This report tracks a search: we vary the biaxial strain in the (10-10) plane for LuOs3B2 (P6/mmm) until its density reaches 16.125 g/cm³ within 0.030 g/cm³, calculating with PBEsol in the unnamed plane-wave code. We restrict the search to -1.6, -0.8, 0, +0.8 and +1.6 %, since the setup allows runs at these settings only.

We start at 0 % and get 16.398 g/cm³. The last run leaves the value too high. It is known that stretching a crystal usually lowers its density. Accordingly, the next run takes +0.8 %, giving 16.258 g/cm³. A linear estimate from the last two runs puts the target near +1.56 %. We run the nearest available setting, +1.6 %, and get 16.117 g/cm³. This falls within the tolerance, which completes the search in three runs.